This search looks for the strain along [001] under uniaxial stress at which Cs2MnS2 (Ibam) reaches a mean nearest-neighbour distance of 2.845 Å, within 0.002 Å. I ran the calculations with PBEsol in VASP 6.6.1. Only the settings -1.5, -0.75, 0, +0.75 and +1.5 % are open to me for calculations.

I started at 0 % and obtained 2.841 Å. The last value was too low. Because stretching a crystal usually moves its atoms apart, I chose +1.5 % for the next run, and it gave 2.860 Å. I chose +0.75 %, which lies between 0 % and +1.5 %, because the target falls between their results. It gave 2.851 Å. I found no setting that gives 2.845 Å within the tolerance. The settings 0 % and +0.75 % are adjacent, and their results lie on either side of the target without reaching it. Of the two, 0 % comes closest with 2.841 Å. Interpolating linearly, the target would be reached at about +0.30 %.